The aim here is to find the pressure at which the volume per atom of ZrW2Mo (P2/m) comes to 16.13 Å³, within 0.06 Å³. Each step is a MACE-MPA-0 calculation run in MACE. Since calculations could be done at 0, 5, 10 and 20 GPa only, the question must be answered among these values.

The first run, at 10 GPa, gives 16.62 Å³.

With the value too high, the relevant fact is that pressure lowers the volume per atom. Accordingly the next run uses 20 GPa, giving 16.11 Å³. That is close enough to 16.13 Å³, and the search stops after two runs.